LDA calculations in SIESTA are used to find the pressure at which CoPd3 (P4/mmm) has a density of states near the Fermi level of 0.95 states/eV per atom, to within 0.01 states/eV per atom. Geometry relaxation was done separately, with PBEsol. The available settings are 0, 4, 8 and 16 GPa, and no runs can be made at other values.

Initial setting 0 GPa gives 1.63 states/eV per atom.

With the first run at one end of the range and its value too high, there is only one direction left to search. 4 GPa comes next and yields 1.62 states/eV per atom.

The last step moved toward the target but fell short, so 16 GPa is next. It gives 0.95 states/eV per atom.

This meets the target within the tolerance, and no further runs are needed.